The minimum direct gap of films with (110) faces: a search for a given value

To find a crystal among 11 films with (110) faces with a minimum direct gap of 0.8 eV, within 0.1 eV, the candidates were calculated one by one with PBEsol, using the unnamed code. Earlier calculations had provided the mean nearest-neighbour distance for every candidate. These values are given in the following table.

| candidate | crystal structure | film | mean nearest-neighbour distance (Å) |
|---|---|---|---|
| Y2Si2O7(110) | C2/m | 5.4 Å | 1.73 |
| Cs2PtBr6(110) | Fm-3m | 11.3 Å | 2.74 |
| YTaO4(110) | C2/c | 14.2 Å | 1.96 |
| BSbO4(110) | I4_1/amd | 6.7 Å | 1.60 |
| Cs2PtBr4F2(110) | – | 8 Å, F at the surface | 2.47 |
| GaInP2(110) | Pmn2_1 | 10.7 Å | 2.41 |
| CdF2(110) | fluorite | 15.2 Å | 2.30 |
| Sr2MgSb2(110) | Cmc2_1 | 9.2 Å | 2.95 |
| CuCl(110) | zinc blende | 9.4 Å | 2.24 |
| SnSeS(110) | Imma | 10.6 Å | 2.57 |
| GaP(110) | zinc blende | 5.8 Å | 2.34 |

Among films with (110) faces, earlier results had shown that a larger mean nearest-neighbour distance was mostly accompanied by a smaller minimum direct gap. I used this to choose the next candidate.

The calculation for Y2Si2O7(110), the first candidate, gave 3.8 eV. Since the result was too high, the next candidate was chosen with a larger mean nearest-neighbour distance. This was Cs2PtBr6(110) (2.74 Å), which gave 1.3 eV. From the last two results, a straight line suggested a mean nearest-neighbour distance of about 2.94 Å. Among those left, Sr2MgSb2(110) was nearest at 2.95 Å, and its result was 0.8 eV. The calculation for Sr2MgSb2(110) gave 0.8 eV, which met the target of 0.8 eV after three runs.